Which of 11 films that contain gallium has an ionisation energy of 4.779 eV, within 0.070 eV? We calculate ionisation energy for one candidate at a time, at the PBEsol level with the unnamed plane-wave code.

The table below lists the mean nearest-neighbour distance of each candidate, known from earlier calculations.

```
candidate          crystal structure                   film  mean nearest-neighbour distance (Å)
Al2GaBSb2As2(010)                 Cm                  8.0 Å                                2.311
Al3GaP2N2(11-20)                P3m1                  7.0 Å                                2.021
Al3GaB2N6(10-10)                   –  9 Å, B at the surface                                1.702
GaInP2(110)                   Pmn2_1                  3.6 Å                                2.316
Ga2In3As5(100)                  Imm2                  6.3 Å                                2.519
Na2GaCoO4(010)                  C2/m                  7.3 Å                                1.991
GaBSb2(11-20)                    R3m                  8.0 Å                                2.346
GaBiTeO6(11-20)                 P312                 10.4 Å                                1.945
GaIn4Sb3As2(010)                  Cm                  6.7 Å                                2.643
GaIn3N4(11-20)                   R3m                  5.2 Å                                2.009
LuGaO3(001)                     C2/m                  6.0 Å                                1.888
```

For films that contain gallium, earlier results show that a larger mean nearest-neighbour distance mostly goes with a lower ionisation energy. This trend guides the choice of the next candidate.

For GaBSb2(11-20), the first candidate, the calculated ionisation energy is 4.667 eV.

Next is GaInP2(110), whose mean nearest-neighbour distance of 2.316 Å is smaller. Its result is 4.750 eV.

This identifies the crystal sought, which concludes the search.